My goal was a shear modulus of 279 GPa for TiMoN2 (Imm2), within 1 GPa, by adjusting the biaxial strain in the (001) plane. I did the calculations in Quantum ESPRESSO at the PBEsol level. The settings available to me are -2.4, -1.6, -0.8 and 0 %, and nothing in between.

I started at 0 % and got 254 GPa.

The value from my first run was too low, and that run had used the last setting available in that direction. That left one side only, so I tried −0.8 % and got 262 GPa.

Following a straight line through the last two results, I expected the target near −2.50 %. So I tried −2.4 %, the nearest setting, and got 279 GPa.

This meets the target of 279 GPa within the tolerance, and I ended the search after three runs.

Below are all the runs I just described, in the order I made them.

| strain (%) | shear modulus (GPa) |
|---|---|
| 0 | 254 |
| −0.8 | 262 |
| −2.4 | 279 |